### SnSe (CsCl type): adjusting volume per atom to reach a chosen pressure

Goal: find the volume per atom at which the pressure of SnSe (CsCl type) reaches -2 GPa, within 1 GPa. We run r2SCAN+D3(BJ) calculations in VASP. The only settings we can calculate are 20.16, 22.08, 23.04 and 24.96 Å³.

First run at 23.04 Å³: 2 GPa.

The current value is too high. Because a smaller volume means a higher pressure, the search continues with 24.96 Å³ and gets -2 GPa.

This is within the tolerance, so the search stops here.